In this section I try to find which of 13 crystals that contain aluminium has a maximum zone-centre phonon frequency without LO shift of 350.01 cm⁻¹ to within 20.00 cm⁻¹, calculating the maximum zone-centre phonon frequency without LO shift of one candidate after another with PET-OMAD-S in UPET. The table below gives the bulk modulus for each candidate, taken from earlier calculations.

| candidate | structure | bulk modulus (GPa) |
|---|---|---|
| Ta3Nb3Al2 | R32 | 153.79 |
| ScAl2GaN4 | P3m1 | 175.18 |
| AlGa2SbAs2 | I-4m2 | 58.11 |
| Al6AsP5 | P3m1 | 80.20 |
| Ti3AlC | Pm-3m | 148.64 |
| AlBSb2 | R3m | 65.24 |
| Al4As3P | P-43m | 70.82 |
| Al3Cu | Cu3Au type | 84.60 |
| Al2In | I4/mmm | 56.86 |
| VAl3 | I4/mmm | 115.67 |
| AlGaInSb3 | P3m1 | 46.57 |
| Al2CuAu | P2/m | 120.30 |
| NbAlO4 | P2/c | 204.61 |

Among crystals that contain aluminium, previous results suggest that when the bulk modulus is higher, the maximum zone-centre phonon frequency without LO shift is mostly higher too, so this relation was used to select candidates.

Starting with Al6AsP5, the maximum zone-centre phonon frequency without LO shift comes out as 465.20 cm⁻¹. As this is too high, a crystal with a lower bulk modulus was needed, so AlGaInSb3 (bulk modulus of 46.57 GPa) came next and gave 308.52 cm⁻¹. A linear estimate from the last two results places the target near a bulk modulus of 55.48 GPa. Among the candidates left, Al2In is closest at 56.86 GPa, and its result is 257.30 cm⁻¹. This does not fit the rule of thumb, since the result for Al2In is further from the target, which means that more than the bulk modulus is involved, and the search continues. Because the last result is too low, Al4As3P was taken next, as its bulk modulus of 70.82 GPa is higher, and the calculation gives 390.61 cm⁻¹. Drawing a straight line through the last two results, the target would be reached at a bulk modulus of about 66.57 GPa, so the nearest remaining candidate, AlBSb2 (65.24 GPa), was calculated next and gives 541.44 cm⁻¹. The value for AlBSb2 moved away from the target instead of toward it, so the bulk modulus is not the whole story, and further candidates were tried. Since the result is too high, I chose a crystal with a lower bulk modulus next, namely AlGa2SbAs2 (58.11 GPa), and it gives 349.74 cm⁻¹. Finally, AlGa2SbAs2 gives 349.74 cm⁻¹, meeting the target of 350.01 cm⁻¹ after six runs.